# Selecting among crystals of space group P4mm by mean nearest-neighbour distance

The question to be answered is which of 12 crystals of space group P4mm has a mean nearest-neighbour distance of 2.79 Å, within 0.03 Å. The mean nearest-neighbour distance is calculated for one candidate at a time with r2SCAN in VASP. The mean atomic mass of each candidate is already known and is listed below.

| candidate | mean atomic mass (u) |
|---|---|
| NbRu2Mo | 97.75 |
| Hf2TiVN4 | 63.98 |
| Nb2Mo2Si7Ge | 53.91 |
| ZrSnPb2O6 | 72.03 |
| CaLi2ZrAs4 | 55.61 |
| CsNa2CuSe2 | 66.73 |
| Ti2Nb2Cu5Ag | 70.71 |
| ZrTaZnPt | 133.16 |
| TiNbCu2 | 66.97 |
| MgZnO2 | 30.42 |
| ScTaZnPt | 121.59 |
| Sr2Pd4BiAs2P | 99.07 |

The selection is guided by earlier results for crystals of space group P4mm, in which a higher mean atomic mass mostly accompanies a larger mean nearest-neighbour distance.

For Nb2Mo2Si7Ge, taken first, the mean nearest-neighbour distance comes out as 2.63 Å.

This is too low, so a crystal with a higher mean atomic mass is taken next: ZrSnPb2O6, whose mean atomic mass is 72.03 u. It gives 2.14 Å.

For ZrSnPb2O6, the value departs from the target instead of approaching it, which shows that the mean atomic mass is not the only factor. The search goes on. Since the result falls short of the target, the next candidate should have a higher mean atomic mass. ZrTaZnPt is chosen (133.16 u), and 2.80 Å is obtained.

This crystal meets the target within the tolerance, and no further candidates are examined after three runs.